### Finding a target band gap among crystals of space group Cm that contain oxygen

One candidate at a time, the band gap of 10 crystals of space group Cm that contain oxygen is calculated with revPBE in GPAW until one comes to 1.2 eV, within 0.1 eV. The crystal structures had been relaxed beforehand with PBE. For all candidates, the mean atomic mass is known beforehand:

| candidate | mean atomic mass (u) |
|---|---|
| Sc3AlO6 | 26 |
| CdSn2O3 | 66 |
| GaInO3 | 47 |
| ZnCdSn2O6 | 51 |
| Ca3Ti2SnO9 | 32 |
| ZrHfPb2O6 | 78 |
| AlGaIn2O6 | 42 |
| ZnCdSn4O6 | 62 |
| AlGa3O6 | 33 |
| Y3AlO6 | 39 |

Trend from earlier results, limited to crystals of space group Cm that contain oxygen: higher mean atomic mass, mostly smaller band gap. Candidates are picked accordingly. For CdSn2O3, the first candidate, the band gap comes out as 0.9 eV. The value is below the target, so ZnCdSn4O6 comes next. Its mean atomic mass, 62 u, is lower, and its result is 1.0 eV. A straight line through the last two results puts the target at a mean atomic mass of about 54 u. Of the remaining candidates, ZnCdSn2O6 comes nearest, with 51 u. It gives 1.2 eV. This is the crystal sought, and the search ends.